Search for the strain along [100] under uniaxial stress that brings the volume per atom of Al5CuW2 (P4/mmm) to 14.486 Å³, within 0.008 Å³, using PBEsol calculations in GPAW. Calculations are limited to the settings -0.8, 0, +0.8 and +1.6 %.

Run 1, at 0 %, gives 14.468 Å³. The result is too low, and stretching a crystal usually gives it more volume. Moved to +1.6 % accordingly, which gives 14.551 Å³. Since 0 % and +1.6 % bracket the target, tried +0.8 %, which lies between them. It gives 14.508 Å³. No setting meets the tolerance. 0 % and +0.8 % are neighbours and the target of 14.486 Å³ lies between their results, but neither is close enough. Closest is 0 %, at 14.468 Å³. A straight line between the two reaches the target at about +0.36 %.

Each of the runs above appears in the following table, in chronological order.

| strain (%) | volume per atom (Å³) |
|---|---|
| 0 | 14.468 |
| 1.6 | 14.551 |
| 0.8 | 14.508 |